### Locating a crystal with a specified net spin moment per atom among films that contain oxygen

This workflow searches 10 films that contain oxygen for a net spin moment per atom of 1.056 μB, accepting results within 0.070 μB. Each candidate is calculated in turn with PBEsol in SIESTA 5.4.2.

Values of mean nearest-neighbour distance from earlier calculations are available for all candidates:

```
candidate      crystal structure                     film  mean nearest-neighbour distance (Å)
MnO(110)                       –   9 Å, Mn at the surface                               2.1039
Cr2SO3(100)                    –    9 Å, S at the surface                               1.8926
FeNiCuO3(001)                  –  13 Å, Cu at the surface                               2.0241
Sr2CrO4(001)              I4/mmm                   19.1 Å                               2.0855
Mn2CoO3(110)                   –   9 Å, Co at the surface                               2.0279
SrNiO2(001)                 Cmcm                    5.6 Å                               2.0153
Fe2NiO3(001)                   –  13 Å, Fe at the surface                               2.0582
CrO2(100)                      –    9 Å, O at the surface                               1.8254
Mn2CdO3(110)                   –   9 Å, Cd at the surface                               2.0862
VGeO4(010)                  Cmmm                    6.4 Å                               1.8268
```

Among films that contain oxygen, a larger mean nearest-neighbour distance has mostly gone with a larger net spin moment per atom in earlier results. The search uses this to decide which candidate to try. The search starts with Fe2NiO3(001). Its net spin moment per atom comes out at 1.663 μB. The result lies above the target. We therefore move to a smaller mean nearest-neighbour distance and try FeNiCuO3(001) (2.0241 Å), which gives 1.053 μB. This crystal meets the target of 1.056 μB, which concludes the search after two runs.